**Crystals that contain lanthanum selected by formation energy**

This section identifies which of 11 crystals that contain lanthanum has a formation energy of −2.526 eV/atom, within 0.100 eV/atom. The formation energy is calculated for one candidate at a time with PBE in SIESTA 5.4.2.

The volume per atom of every candidate is known from earlier calculations and is given in the following table.

```
candidate	volume per atom (Å³)
La2Al2I (P6_3/mmc)	30.0
La4SbP3 (Pm-3m)	29.8
La2SnPbO6 (R-3)	16.9
CsLa2AsC (P4mm)	38.6
Ba2LaTaO6 (C2/m)	16.6
KLaBi (I4/mmm)	42.0
La2Ru2I (P6_3/mmc)	29.5
La2Ni2I (P-6m2)	26.4
LaZrHf2 (Pmm2)	25.5
LaAlO3 (R-3c)	11.2
La2Be3Sb4 (P-6m2)	29.7
```

For crystals that contain lanthanum, previous results show a higher formation energy in most cases where the volume per atom is larger. This relation directs the search.

Calculated first, La2Ru2I has a formation energy of −0.691 eV/atom. This is too high, so a crystal with a smaller volume per atom is taken next: Ba2LaTaO6, whose volume per atom is 16.6 Å³. It gives −3.216 eV/atom. A linear estimate from the last two results puts the target near a volume per atom of 20.1 Å³. The nearest remaining candidate is La2SnPbO6, at 16.9 Å³, which yields −2.380 eV/atom. The search ended without a match. The results so far and the rule that guided the search place the wanted crystal at a volume per atom between 16.6 Å³ and 16.9 Å³, but none of the untried candidates lies in that range. The closest result was that of La2SnPbO6, at −2.380 eV/atom.